Finding the strain along [100] under uniaxial stress that gives WMo3Te8 (Imm2) a wanted minimum direct gap

Question: what strain along [100] under uniaxial stress gives WMo3Te8 (Imm2) a minimum direct gap of 0.952 eV, within 0.005 eV? Runs at several settings with LDA in SIESTA answer it. The calculations are limited to -2.4, -1.6, -0.8 and 0 %, and no other settings are possible.

The first run, at 0 %, gives 0.964 eV. Next run: -1.6 %, which gives 0.896 eV. It was chosen because the first run used a setting at one end of the range and gave too high a value, so all remaining candidates lie on one side. The runs at -1.6 % and 0 % lie on either side of the target. We choose -0.8 % between them and obtain 0.941 eV. Since -0.8 % and 0 % are adjacent settings and the target 0.952 eV lies between their results, the search cannot go further. Neither result is within the tolerance. The closer is -0.8 %, giving 0.941 eV. A linear estimate between the two places the target at roughly -0.42 %.